For Si2GeN4 (P2_1/m), the question is which biaxial strain in the (001) plane brings the mean nearest-neighbour distance to 1.7358 Å within 0.0007 Å. Calculations with PET-MAD-S 1.6 in UPET were used to find out. Only a fixed set of settings was available for the calculations, namely -1.6, -0.8, 0, +0.8 and +1.6 %, so the answer has to be one of these.

The search began with a run at 0 %, giving 1.7434 Å. It is known that stretching a crystal usually moves its atoms apart. As the result up to this point was too high, this pointed towards -1.6 %, which gave 1.7356 Å. Since this is within the tolerance, the search stopped at this point, having taken two runs.